The search covered 13 crystals that contain silicon, and the aim was a mean nearest-neighbour distance of 2.2578 Å, within 0.0300 Å. The mean nearest-neighbour distance was obtained for each candidate in turn with PBEsol in VASP.

Before the search, the mean atomic mass of every candidate was available. These values are listed in the table that follows.

```
candidate,structure,mean atomic mass (u)
CdSiAsP,Cc,61.60
LuScSi2O7,C2/c,35.28
NbMoSiC,P3m1,57.24
Pd3IrSi4,Pm,77.98
Co2Si,antifluorite,48.65
ZrV3Si8,C222,39.06
V2NiIrSi2,R3m,68.16
W2MoSi6,I4/mmm,70.24
Be2Si2AsP3,Pm,30.25
MoSiGe,P3_212,65.55
HfSi4GeO12,C2,30.86
ZrSi2C3,I-4m2,30.57
CdCoSi2As2,R3m,62.89
```

For crystals that contain silicon, earlier work had found that the mean nearest-neighbour distance tended to be larger when the mean atomic mass was higher. This served as a guide in choosing candidates.

Starting with HfSi4GeO12, the calculation gave 1.6490 Å.

As the value was below the target, MoSiGe was calculated next, having a higher mean atomic mass, 65.55 u. It gave 2.5956 Å.

A straight line through the two most recent results met the target at a mean atomic mass of about 53.17 u. Since NbMoSiC came nearest with 57.24 u, it was taken next and gave 2.2918 Å.

Since the result was too high, the search moved to Co2Si, a crystal with a lower mean atomic mass of 48.65 u. Its value was 2.2568 Å.

This crystal matched the target, and the search was complete after four runs.